**Which of the crystals that contain silicon has the wanted mean nearest-neighbour distance**

This search goes through 10 crystals that contain silicon to find a mean nearest-neighbour distance of 2.48 Å, within 0.03 Å. We calculate the mean nearest-neighbour distance with PBEsol in VASP for one crystal at a time.

Each candidate comes with a known mean atomic mass, as listed below:

```
candidate   structure  mean atomic mass (u)
Si7Ge9             Pm                  53.1
VMn2Si        Heusler                  47.2
SiGeO4           Pnc2                  27.5
Hf3Ni4Si           Pm                  99.8
Zr2NiPtSi2     P2_1/m                  82.1
NbSiO4             P2                  30.8
Fe2SiO4        spinel                  29.1
NbSi2        fluorite                  49.7
Gd2WSiO8          I-4                  54.5
Ta6AlSiC4       P-6m2                  99.1
```

Earlier results for crystals that contain silicon show that those with a higher mean atomic mass mostly have a larger mean nearest-neighbour distance, and this guides the choice of the next candidate. A first calculation for Gd2WSiO8 yields 1.84 Å. This is too low, so the next candidate has a higher mean atomic mass: Hf3Ni4Si, with 99.8 u. It gives 2.48 Å. The crystal thus fulfils the condition, and the search ends after two runs.